### Tuning the lattice parameter a of LaPb3 (Cu3Au type) through the pressure

Using VASP 6.6.1 and PBEsol, we look for the pressure at which the calculated lattice parameter a of LaPb3 (Cu3Au type) equals 4.7039 Å, allowing a deviation of 0.0090 Å. The calculations in this exercise can only be run at the following settings: 0, 2, 4 and 8 GPa.

Our first run is at 0 GPa, and it comes out at 4.8811 Å.

Since the value is too high and pressure usually shortens the lattice parameters, there is no need to test settings on the other side. The next run, at 2 GPa, produces 4.8268 Å.

A linear estimate from the last two runs puts the target at roughly 6.5 GPa. The nearest setting available is 8 GPa, which gives 4.7018 Å.

This lies within the tolerance of the target, so the search ends here.